The density of states near the Fermi level of IrRuSi2 (P4/mmm) should come to 0.76 states/eV per atom, within 0.01 states/eV per atom. Calculations in GPAW with PW91 show at which strain along [001] under uniaxial stress this happens. Runs are possible only at -1.5, 0, +1.5 and +3 %.

A run at +3 % opens the search with 0.84 states/eV per atom.
The opening run takes an extreme setting. Its value comes out too high, so only the settings on one side stay in play. Next is 0 %, which gives 0.67 states/eV per atom.
The linear estimate from the last two runs is about +1.6 %. We run at +1.5 %, the closest available setting, and get 0.76 states/eV per atom.
This lies within the tolerance, so the search ends after three runs.